This section finds the biaxial strain in the (0001) plane that gives CaLiGaAs2 (P3m1) a density of 4.34 g/cm³. The tolerance is 0.01 g/cm³. PBEsol calculations in Quantum ESPRESSO 7.5 are used. Only the settings -3.6, -2.4, -1.2 and 0 % can be used.

The search begins at −2.4 %, which gives 4.41 g/cm³.

So far the value is too high. We know that stretching a crystal usually lowers its density. The search therefore moves to −1.2 % and obtains 4.33 g/cm³. The result meets the target of 4.34 g/cm³ within the tolerance. The search ends after two runs.